Task: find the biaxial strain in its plane at which the minimum direct gap of In2PBr (single layer) reaches 0.86 eV, within 0.01 eV. Each run calculates the minimum direct gap with PBEsol in Quantum ESPRESSO. The available settings are -1.2, 0, +1.2 and +2.4 %. Runs at other settings are not possible.

The search starts at 0 % with a result of 0.93 eV. This is too high, and one run does not show which way to go, so a second run is made at +1.2 %. It gives 0.86 eV. This is within the tolerance, so the search ends.